It was to be determined which of 11 crystals that contain cadmium has a band gap of 2.02 eV within 0.04 eV. Candidates were calculated one after the other using VASP 6.6.1 at the RPBE level. Values of formation energy from earlier calculations are collected below for all candidates.

| candidate | structure | formation energy (eV/atom) |
|---|---|---|
| BeCdSn2P4 | I-4 | -0.136 |
| Cd2TeSe | P3m1 | -0.548 |
| Ti2CdN2 | P4mm | -0.722 |
| Zn2CdO3 | P3m1 | -1.140 |
| Hf2Cd | I4/mmm | -0.067 |
| CdCu2O3 | P3m1 | -0.456 |
| Mg3CdO4 | P-43m | -2.076 |
| CaCd | CsCl type | -0.346 |
| Mg2CdHgSe4 | Pmm2 | -0.768 |
| CdSnP2 | I-42d | -0.112 |
| Zn2CdSb2P4 | P-42m | 0.160 |

The selection is guided by earlier results for crystals that contain cadmium, in which a higher formation energy mostly went with a smaller band gap.

1. The search was started with Mg2CdHgSe4. Its band gap was found to be 0.98 eV.
2. The value falls short of the target. Accordingly, Mg3CdO4, whose formation energy is lower at -2.076 eV/atom, was calculated next and yielded 2.04 eV.

The target of 2.02 eV is thus met within the tolerance, and the search is concluded after two runs.